# Protocol: setting the mean nearest-neighbour distance of GaIn3Se3S (P3m1) through the biaxial strain in the (0001) plane

The aim of this experiment is to find the biaxial strain in the (0001) plane at which GaIn3Se3S (P3m1) has a mean nearest-neighbour distance of 2.574 Å, with a tolerance of 0.001 Å. The runs use PBE+D3(BJ) in VASP 6.6.1. Within this protocol, a run can be made at each of -1.6, -0.8, 0, +0.8 and +1.6 %, and at no setting outside this list.

We begin at 0 %, which yields 2.586 Å. Because stretching a crystal usually moves its atoms apart, a result that is too high tells us which side to search next. The protocol takes -1.6 % and obtains 2.571 Å. Between -1.6 % and 0 % the value crosses the target. Trying -0.8 %, a setting in that interval, gives 2.578 Å. The search ends without a match. Between -1.6 % and -0.8 % there is no further setting, and the target of 2.574 Å lies between their results. Neither is close enough. The nearer result belongs to -1.6 %, namely 2.571 Å. Interpolating linearly, the target would be reached at about -1.26 %.